# TaSe2 (R3m): volume per atom against share of Ta replaced by Nb

The share of Ta replaced by Nb giving TaSe2 (R3m) a volume per atom of 21.974 Å³ (within 0.008 Å³) is sought. Each run uses rev-vdW-DF2 in VASP 6.6.1. Runs are available only at 0, 25, 75 and 100 %.

Run 1, at 100 %: 21.771 Å³. Result of the first run is below the target. That run already sat at the limit of the range, so the search can only move one way. 25 % gives 21.978 Å³. This is within the tolerance around the target of 21.974 Å³, so the search ends here after two runs. Interpolation between the bracketing runs gives about 26.4 % for 21.974 Å³.